Among 9 crystals that contain zirconium, one is sought whose longitudinal speed of sound lies within 0.10 km/s of 6.55 km/s. Candidates are calculated one after the other, using MACE-MPA-0 in MACE 0.3.16.

The table lists the mean nearest-neighbour distance of each candidate, taken from earlier calculations.

```
candidate,mean nearest-neighbour distance (Å)
ZrTi2NbGe4O16 (I222),1.94
ZrTi2MoGe4 (C2/m),2.58
Mg2ZrSiO6 (R3),1.90
Sc3ZrHf2FeTe2 (Amm2),2.82
ZrTi3N4O2 (Amm2),1.91
ZrSO (P2_13),2.27
BaSrZrRuO6 (Pmmm),2.21
Zr2TaAlW4 (P4/mmm),2.83
ZrSi3Ge2N8 (Pm),1.79
```

Within crystals that contain zirconium, the longitudinal speed of sound is mostly lower where the mean nearest-neighbour distance is larger. Earlier results show this trend. It guides which candidate comes next.

The first run is for Zr2TaAlW4. Its longitudinal speed of sound is 4.25 km/s. This is too low. A crystal with a smaller mean nearest-neighbour distance is next: ZrSO, with 2.27 Å. It gives 6.52 km/s. The crystal meets the target. No further candidates are needed.